# Screening of crystals that contain iodine for a given band gap

Task: find which of 10 crystals that contain iodine has a band gap of 5.279 eV, within 0.200 eV. The band gap is calculated for one candidate at a time with G0W0@PBE in ABINIT 10.8.3. Relaxation of the structures had been done separately with r2SCAN. The known mean atomic mass of each candidate is listed below.

| candidate | mean atomic mass (u) |
|---|---|
| RbI (CsCl type) | 106.2 |
| KI (CsCl type) | 83.0 |
| KSnI3 (cubic perovskite) | 107.7 |
| CsGeI3 (cubic perovskite) | 117.2 |
| KI (rock salt) | 83.0 |
| K2IBr (P4/mmm) | 71.2 |
| CsI (rock salt) | 129.9 |
| K3I2Cl (P-3m1) | 67.8 |
| CsPbI3 (cubic perovskite) | 144.2 |
| RbSnI3 (cubic perovskite) | 117.0 |

The choice of candidates follows a trend seen earlier for crystals that contain iodine. Where the mean atomic mass is higher, the band gap is mostly smaller.

The first candidate is KSnI3. Its band gap comes out as 0.839 eV.

Below target. The next candidate, K3I2Cl, has a lower mean atomic mass of 67.8 u and returns 6.029 eV.

A straight line through the last two results puts the target at a mean atomic mass of about 73.6 u. Of the remaining candidates, K2IBr (71.2 u) is nearest. It gives 6.323 eV.

K2IBr deviates from the expected trend: its value moved away from the target. Mean atomic mass alone does not determine the outcome. Continuing. Since the result is above target, KI (CsCl type) is chosen for its higher mean atomic mass of 83.0 u. It gives 5.141 eV.

This crystal meets the target, and no further candidates need to be checked.